The target is a density of 11.78 g/cm³ for TaWMoP3 (Amm2), within 0.06 g/cm³. The setting to vary is share of P replaced by As. Each run uses LDA in VASP. The settings at which a calculation may be performed are restricted to 0, 33.3, 66.7, 83.3 and 100 %.

The search begins at 66.7 %. There the value is 11.42 g/cm³. The result falls short of the target. A second run is needed to find the direction. At 83.3 % the value is 11.61 g/cm³. Draw a straight line through the last two results. It meets the target near 98 %. The closest setting is 100 %, which gives 11.80 g/cm³. This result is within the tolerance. In total the search used three runs.

The next table gathers the runs. Each row is one run, in the order it was made.

| share replaced (%) | density (g/cm³) |
|---|---|
| 66.7 | 11.42 |
| 83.3 | 11.61 |
| 100 | 11.80 |